For Ge5Sn3 (Cm), the question is which share of Ge replaced by Si yields a formation energy of 0.1148 eV/atom, within 0.0050 eV/atom. The answer is sought through r2SCAN calculations performed with GPAW 26.7.0. Only the settings 0, 40, 60, 80 and 100 % are accessible to the calculations.

The run at 80 % returns 0.2007 eV/atom. Since the value is too high and the direction is not yet known, 100 % is tried next. The result is 0.2174 eV/atom. Reversing direction after the last step, the next calculation is made at 60 %, giving 0.1872 eV/atom. The change was in the right direction but insufficient. Continuing to 0 % yields 0.1149 eV/atom. With this result inside the tolerance, the search stops.